Screening of crystals that contain silicon for a target minimum direct gap

The task is to identify which of 11 crystals that contain silicon has a minimum direct gap of 6.261 eV within 0.200 eV. Candidates are calculated one after another with AM05, using ABINIT. Structural relaxation was carried out with PBEsol before the calculations reported here.

Known values of the mean atomic mass are collected for every candidate in the table below.

```
candidate,structure,mean atomic mass (u)
ZrSiC2,P6_3mc,35.8
Mg4HfSiO8,F-43m,30.8
SiGe3C4,P-43m,36.8
HfSi4C5,I-4m2,35.1
Si3GeO8,C2/m,23.7
SiO2,P3_121,20.0
Mg4SiSnO8,F-43m,26.6
Mg4TiSiO8,F-43m,21.5
LuYSi2O7,C2,39.3
ZnSiSbAs,I2_12_12_1,72.5
SiGeO4,Cmmm,27.5
```

In earlier results for crystals that contain silicon, the mean atomic mass and the minimum direct gap mostly change in opposite directions. This relation, limited to crystals that contain silicon, served as a guide in the search.

The first candidate is SiGe3C4, for which a minimum direct gap of 1.686 eV is obtained. With the result below the target, SiO2 is selected next for its lower mean atomic mass of 20.0 u. This yields 6.158 eV. This crystal is thus the one sought, and no further candidates were calculated. In total, two runs were made.